At which strain along [110] under uniaxial stress does the band gap of NbAlPb2O6 (P4/mmm) reach 0.91 eV, within 0.01 eV? Calculations with PBE in VASP answer this. We can run at 0, +1, +2 and +3 % and at no other setting.

The run at 0 % comes first and gives 0.93 eV.

Since the first run was already at an end of the range and came out too high, all remaining settings lie on one side. +2 % is next and gives 0.87 eV.

A straight line through the last two runs reaches the target near +0.7 %. The nearest available setting, +1 %, gives 0.91 eV.

The result is within tolerance, which ends the search after three runs.

The full sequence of runs is given below.

```
strain (%)  band gap (eV)
0                    0.93
2                    0.87
1                    0.91
```